Our aim was to identify, among 10 crystals of space group C2/m, a crystal with a formation energy of −2.739 eV/atom to within 0.090 eV/atom. Each candidate's formation energy was calculated in turn with LAK in VASP.

We started from the known mean atomic mass of all candidates, given in the table below.

```
candidate  mean atomic mass (u)
Mg6Te5Se                     72
HfTiSn2O8                    49
NbAs2                        81
CdPb5Te6                    160
Sc2Sn2O7                     40
Pb2TeO5                      78
Zr2SiGeO8                    34
ZnPb2O3                      88
Li5TaSe5                     56
TiNbRe2                     128
```

The selection was guided by the trend seen earlier for crystals of space group C2/m, in which a higher mean atomic mass mostly comes with a higher formation energy.

A first calculation, for NbAs2, yielded a formation energy of −0.515 eV/atom. The result was too high. We therefore chose a candidate with a lower mean atomic mass, Zr2SiGeO8 with 34 u, and obtained −2.918 eV/atom. Following a straight line through the previous two results, we looked for a mean atomic mass near 38 u. The best match left was Sc2Sn2O7, with 40 u, and it gave −2.705 eV/atom. The search therefore stopped with this crystal as the one being looked for.